### Selecting from crystals of space group P4/nmm by c-axis lattice thermal conductivity at 300 K

This search covers 9 crystals of space group P4/nmm. It seeks a c-axis lattice thermal conductivity at 300 K of 0.78 W/(m K) (tolerance 0.06 W/(m K)) and calculates it with PBEsol in GPAW for one candidate at a time. For each candidate, the transverse speed of sound from earlier calculations is as follows.

```
candidate,transverse speed of sound (km/s)
KNaTe,1.8
CsLiTe,1.5
KLiSe,2.4
CsKS,1.5
CsCdP,1.8
NaLiTe,2.0
RbLiSe,2.0
KCdP,2.2
CsLiSe,1.7
```

Earlier results show a pattern for crystals of space group P4/nmm. Those with a higher transverse speed of sound mostly also have a higher c-axis lattice thermal conductivity at 300 K, which guides the next pick.

NaLiTe is run first and yields 2.16 W/(m K).

Too high, so next is CsLiTe, with its lower transverse speed of sound (1.5 km/s). It comes out at 0.64 W/(m K).

Below the target. A higher transverse speed of sound is tried with CsLiSe (1.7 km/s), which gives 0.75 W/(m K).

This is the crystal the search was for, and no further candidate is checked.